Ru (hcp): the biaxial strain in the (0001) plane for a given Drude plasma energy

At which biaxial strain in the (0001) plane does the Drude plasma energy of Ru (hcp) reach 9.30 eV, within 0.03 eV? Calculations with PBEsol in VASP 6.6.1 answer this. Runs are possible only at -3, -2, -1 and 0 %.

The search begins at 0 %, which gives 8.89 eV.

The first run used an end setting. Its result is too low. So the remaining candidates all lie on one side. The run at −2 % comes next. It yields 9.30 eV. This is within the tolerance of the target. The search ends with two runs in total.